## A search of crystals that contain sodium for a given band gap

Given 10 crystals that contain sodium, we look for one whose band gap equals 4.3 eV within 0.2 eV, calculating candidates one by one with TPSS in VASP 6.6.1.

Earlier calculations give the following values of formation energy for the candidates.

| candidate | formation energy (eV/atom) |
|---|---|
| Na2MgPb (P6_3/mmc) | −0.138 |
| NaGeI3 (cubic perovskite) | −0.670 |
| NaLiTa2S6 (Cmmm) | −0.894 |
| Na2Mg2SbP (P4mm) | −0.596 |
| NaLiTa2O6 (Cmmm) | −2.629 |
| NaLiTa2Se6 (Cmmm) | −0.699 |
| Na4IBr3 (Pm-3m) | −1.593 |
| Rb2NaAlF6 (Fm-3m) | −3.184 |
| NaLiCl2 (P4/mmm) | −1.822 |
| Na4I3Br (Pm-3m) | −1.459 |

For crystals that contain sodium, earlier results indicate that the band gap is mostly smaller where the formation energy is higher. The choice of candidates follows this trend.

The first run concerns Na4I3Br and gives 4.0 eV.

The result falls short of the target. We therefore choose Na4IBr3, whose formation energy is lower (−1.593 eV/atom), and obtain 4.2 eV.

The result meets the target of 4.3 eV, so this is the crystal that was looked for.